# Finding a target median optical transition energy among crystals of space group R-3

Among 9 crystals of space group R-3, one is sought whose median optical transition energy lies within 0.200 eV of 6.541 eV. Candidates are calculated one after the other, using PBEsol in VASP 6.6.1. The table lists the minimum direct gap of each candidate, taken from earlier calculations.

| candidate | minimum direct gap (eV) |
|---|---|
| Ba2TaBiO6 | 2.48 |
| La2AlGaO6 | 4.35 |
| VCuO3 | 0.69 |
| Ba2BiSbO6 | 2.70 |
| LiVO3 | 2.60 |
| La2ScAlO6 | 4.43 |
| MgSiO3 | 6.14 |
| VAuO3 | 0.44 |
| VAgO3 | 1.39 |

Earlier data on crystals of space group R-3 link the minimum direct gap to the median optical transition energy. A larger minimum direct gap there mostly means a higher median optical transition energy. This directs the search.

1. MgSiO3 is calculated first. It gives 12.824 eV.
2. Too high. Ba2BiSbO6 is chosen next for its smaller minimum direct gap of 2.70 eV. The result is 6.669 eV.

That is close enough to 6.541 eV. This crystal is the one looked for.